Our task concerns Hf2CN4 (P-3m1). We look for the thickness of a film with (10-11) faces at which its band gap is 2.88 eV, within 0.02 eV. The calculations use rMS-RPBEl and run in VASP. The crystal structures were relaxed before these calculations. This was done with another method, HSE06. Keep in mind that only a few settings are available. They are 5.7, 8.5, 11.3 and 14.2 Å.

Let us start with 5.7 Å. The result is 3.12 eV. The first run sat at one end of the range of settings, and its result came out too high. That leaves settings on one side only. The next run, at 8.5 Å, gives 3.03 eV. The last step went the right way. It did not go far enough. So we continue to 14.2 Å, which gives 2.80 eV. The results at 8.5 Å and 14.2 Å bracket the target. We choose 11.3 Å, a setting between the two. The result is 2.88 eV. That is what we wanted. The target of 2.88 eV is reached within the tolerance, and the search ends after four runs.